Among 13 bismuth-doped crystals I want to find one with a maximum gap near the Fermi level of 2.01 eV, within 0.10 eV. The maximum gap near the Fermi level is computed with HSE06 in the unnamed code for one candidate after another. The table below lists the distance to the site's neighbours of every candidate, taken from earlier calculations.

| candidate | crystal structure | defect | mean distance to neighbours (Å) |
|---|---|---|---|
| SbS2 | – | Bi-doped, sheet, cell of 30 atoms | 2.9261 |
| ZrO2 | P2_1/c | Bi-doped, cell of 48 atoms | 2.2556 |
| Al2CuAgTe4 | I-4 | Bi-doped, cell of 32 atoms | 2.7397 |
| GaN | wurtzite | Bi-doped, cell of 36 atoms | 2.2733 |
| AgInTe2 | I-42d | Bi-doped, cell of 32 atoms | 2.9143 |
| Ta2O5 | C2/c | Bi-doped, cell of 28 atoms | 2.0724 |
| Ga4CdSb4Se | R3m | Bi-doped, cell of 40 atoms | 2.7667 |
| In2O3 | R-3c | Bi-doped, cell of 40 atoms | 2.3267 |
| BaSc2Se4O12 | P-1 | Bi-doped, cell of 38 atoms | 2.0168 |
| SiO2 | I-42d | Bi-doped, cell of 48 atoms | 2.0789 |
| SiN2 | Pa-3 | Bi-doped, cell of 48 atoms | 2.1767 |
| ZnS | wurtzite | Bi-doped, cell of 36 atoms | 2.7548 |
| Sn3TeSe8 | – | Bi-doped, sheet, cell of 36 atoms | 2.9228 |

Within bismuth-doped crystals, earlier results point to a trend: the distance to the site's neighbours and the maximum gap near the Fermi level mostly move in opposite directions. I choose the next candidate with this in mind. I start with Bi-doped ZrO2, whose maximum gap near the Fermi level comes out at 2.83 eV. Since the value lies above the target, I choose a crystal with a larger distance to the site's neighbours. This is Bi-doped In2O3 (2.3267 Å), which gives 1.96 eV. This is near enough to 2.01 eV, and I take this crystal as the one sought.